The target was a maximum zone-centre phonon frequency without LO shift of 982.62 cm⁻¹, within 30.00 cm⁻¹. The candidates were 11 crystals that contain silicon. I calculated one at a time, with SevenNet-l3i5 in SevenNet.

Here are the candidates with their known mean atomic masses:

| candidate | mean atomic mass (u) |
|---|---|
| ZrNbSi2O8 (I-4m2) | 30.7 |
| ZrAgSiAs (P4/nmm) | 75.5 |
| ZnCu2SiS4 (Pmn2_1) | 43.6 |
| MnHgSi (half-Heusler) | 94.5 |
| MgCo6Si6 (P6/mmm) | 42.0 |
| Zn3SiO5 (R3m) | 33.8 |
| NiRuSiGe (P2_1) | 65.1 |
| NiPd3Si8 (Cmmm) | 50.2 |
| RbAlSiO4 (P6_3) | 29.2 |
| LuRe2SiC (Cmcm) | 117.5 |
| CoNi2Pd3Si3 (I-4m2) | 64.4 |

The choice follows a trend seen for crystals that contain silicon: where the mean atomic mass is higher, the maximum zone-centre phonon frequency without LO shift is mostly lower.

1. The first candidate was LuRe2SiC. Its maximum zone-centre phonon frequency without LO shift came out at 942.81 cm⁻¹.
2. That is too low, so I picked a crystal with a lower mean atomic mass: MnHgSi, at 94.5 u. It gave 170.70 cm⁻¹.
3. The rule of thumb failed for MnHgSi. Its result moved away from the target, so mean atomic mass doesn't decide everything. The search went on. Since the value is too low, we choose ZrNbSi2O8, whose mean atomic mass is lower, at 30.7 u. Its result is 1010.71 cm⁻¹.

This one fits, so I stopped here.